The share of Al replaced by In at which the mean nearest-neighbour distance of AlN (wurtzite) reaches 1.96 Å, within 0.01 Å, was determined from PET-MAD-S 1.6 calculations performed with UPET 0.3.1. No runs are possible at settings other than 0, 25, 50, 75 and 100 %.

A value of 1.89 Å resulted from the initial run at 0 %. The first run was performed at an end of the range of settings and fell short of the target. The remaining candidates therefore lay on one side only, and the calculation was repeated with 25 %, giving 1.91 Å.

Since the previous change was insufficient though correct in direction, the next run was made further on, at 50 %, yielding 1.95 Å. Agreement within the tolerance was thereby reached after three runs, and the search was ended.

The table below gives all of the preceding runs, arranged in the order of their execution.

| share replaced (%) | mean nearest-neighbour distance (Å) |
|---|---|
| 0 | 1.89 |
| 25 | 1.91 |
| 50 | 1.95 |